Screening crystals of space group C2/m for a target volume per atom

Using MACE-MPA-0+D3(BJ) in MACE 0.3.16, I calculate the volume per atom of 9 crystals of space group C2/m one at a time until one reaches 12.098 Å³ within 0.500 Å³.

The table below lists the mean atomic mass of each candidate, which is already known.

| candidate | mean atomic mass (u) |
|---|---|
| Mg2As2O7 | 28 |
| LiNbSO | 37 |
| Sr2TaBiO6 | 66 |
| Na2ZnSnO4 | 37 |
| ZrHf2Se6 | 102 |
| ScAl2Ag3O6 | 43 |
| RbK5Cl6 | 41 |
| La3Sc2N5 | 58 |
| W2TeSe3 | 122 |

I choose the next candidate using a trend seen earlier for crystals of space group C2/m: where the mean atomic mass is higher, the volume per atom is mostly larger as well.

My first run is for Sr2TaBiO6, and the result is 14.972 Å³.

Above the target. A crystal with a lower mean atomic mass comes next, La3Sc2N5 with 58 u, giving 15.243 Å³.

The rule of thumb fails for La3Sc2N5: its result is further from the target. So the mean atomic mass does not settle it, and I keep searching. Since the value exceeds the target, we turn to a crystal with a lower mean atomic mass, ScAl2Ag3O6 (43 u). Its result is 12.054 Å³.

The result lies within the tolerance, so this crystal is the one sought.